At which biaxial strain in the (10-10) plane does the in-plane stress of Sc2Ge2Te5 (P-3m1) come to -1.32 GPa, within 0.10 GPa? This is answered with calculations in VASP 6.6.1, using rev-vdW-DF2. The only settings that can be computed are -1.6, -0.8, +0.8 and +1.6 %.

The first run is at +1.6 %. It gives 1.03 GPa. At this point the value is too high. The relevant fact is that more stretching needs more tensile stress. This points to -0.8 % as the next setting. The run gives -0.62 GPa.

A straight line through the two latest runs suggests about -1.82 %. The run is made at -1.6 %, the closest available setting. It gives -1.30 GPa. This value is close enough to -1.32 GPa. The search ends after three runs.

The table below gives each run in turn. The sequence matches the order of the work.

| strain (%) | in-plane stress (GPa) |
|---|---|
| 1.6 | 1.03 |
| -0.8 | -0.62 |
| -1.6 | -1.30 |